### Choosing the biaxial strain in the (0001) plane for a target density in Sb2Te3 (R-3m)

For Sb2Te3 (R-3m), we search for the biaxial strain in the (0001) plane that gives a density of 6.68 g/cm³, with a tolerance of 0.01 g/cm³. The calculations use PBE+D3(BJ) in VASP 6.6.1. You can pick from -1, 0, +1 and +2 %, and no other settings are possible for the runs.

The first setting is 0 %, which gives 6.61 g/cm³. The result so far is too low. Since stretching a crystal usually lowers its density, the next run uses −1 %, which gives 6.68 g/cm³. That is close enough to 6.68 g/cm³, and the search ends after two runs.